At which shear strain between [100] and [010] does the band gap of MnCrCdO4 (C2/c) come to 0.46 eV, within 0.01 eV? To answer this, AM05 calculations are run in SIESTA at several settings. The calculations start from structures that were relaxed earlier with PBEsol. The set of settings for which runs can be carried out is fixed to 0, +1.8, +3.6 and +5.4 %.

The starting point is +5.4 %, and the result there is 0.37 eV.

The first run used the setting at one end of the available range, and its result was too low. Only settings on one side of it remain, so the next run uses +1.8 %, which gives 0.46 eV.

That is close enough to the target of 0.46 eV, and the search stops after two runs.